Target minimum direct gap for Sr2ZrHfO6 (P4/mmm) and the pressure that yields it

This entry searches for the pressure at which Sr2ZrHfO6 (P4/mmm) has a minimum direct gap of 3.64 eV, within 0.01 eV. All runs use PBEsol in VASP. Runs are available only at 0, 5, 10 and 20 GPa.

Starting at 0 GPa gives 3.53 eV. Since the first value was too low and came from an end setting, the search can only move one way. It moves to 5 GPa, which gives 3.59 eV.

A straight line through the two latest runs meets the target at about 9.2 GPa. At 10 GPa, the nearest setting, the run gives 3.64 eV. That is close enough to 3.64 eV. Search done after three runs.

For reference, the table repeats all runs in the order they were carried out.

```
pressure (GPa)  minimum direct gap (eV)
0                                  3.53
5                                  3.59
10                                 3.64
```